We want the volume per atom of Si3Ge2SnC2 (Cm) at 15.736 Å³, within 0.040 Å³, and need the pressure that gets us there. Method: PBEsol, program: GPAW. The available settings are limited to 0, 1.5, 3 and 6 GPa, and the answer must be sought among these.

Run 1 at 0 GPa gives 15.943 Å³. With the value too high and knowing that pressure lowers the volume per atom, we step over to 1.5 GPa. That run gives 15.708 Å³.

Good enough. At 1.5 GPa the result is 15.708 Å³, so we stop here after two runs. By interpolation between runs, 15.736 Å³ exactly would sit at about 1.32 GPa.